CoB (Pnma): the pressure required for a prescribed lattice parameter a

We sought the pressure at which the lattice parameter a of CoB (Pnma) reaches 5.1041 Å, within 0.0060 Å, using r2SCAN calculations in GPAW 26.7.0. Runs can be carried out only at 0, 5, 10 and 20 GPa, with no intermediate settings.

At 0 GPa, the initial run returns 5.1325 Å.

With the current value too high, the choice of the next setting follows from the fact that pressure usually shortens the lattice parameters. Accordingly, 5 GPa is calculated next and yields 5.1005 Å. This agrees with the target of 5.1041 Å within the tolerance, and the search therefore ends here.